**Selection of a crystal from crystals that contain scandium by its band gap**

A band gap of 3.5 eV, with a tolerance of 0.2 eV, is to be found among 12 crystals that contain scandium. Each candidate is calculated separately with r2SCAN in the unnamed code.

Values of formation energy known from earlier calculations are listed below for each candidate:

\begin{tabular}{lrr}
\hline
candidate & structure & formation energy (eV/atom) \\
\hline
ThSc3As4 & Pm-3m & -1.536 \\
MgSc2HfO6 & P-3m1 & -3.428 \\
ScGaO3 & R3c & -2.923 \\
Sc3Al3Ga2Pt & P-62m & -0.941 \\
Sc4GaPt3 & R-3m & -1.170 \\
Sc2AlGa3As6 & P31m & -0.632 \\
ScPbSe2I & I-4m2 & -1.139 \\
ScPb2BiO6 & Fm-3m & -1.741 \\
Sc6O & P-31m & -0.912 \\
Sc6AlGa3N10 & Amm2 & -1.421 \\
ScInSi2O7 & C2 & -2.976 \\
ScTa2NbRe2 & Cm & -0.206 \\
\hline
\end{tabular}

Earlier results for crystals that contain scandium indicate that those with a higher formation energy mostly have a smaller band gap, and the choice was guided by this.

A first calculation for ThSc3As4 yields 0.0 eV. Too low a value is obtained, so the search moves to a lower formation energy. MgSc2HfO6, at −3.428 eV/atom, gives 3.6 eV. For MgSc2HfO6, 3.6 eV is obtained, close enough to 3.5 eV, so the search ends after two runs.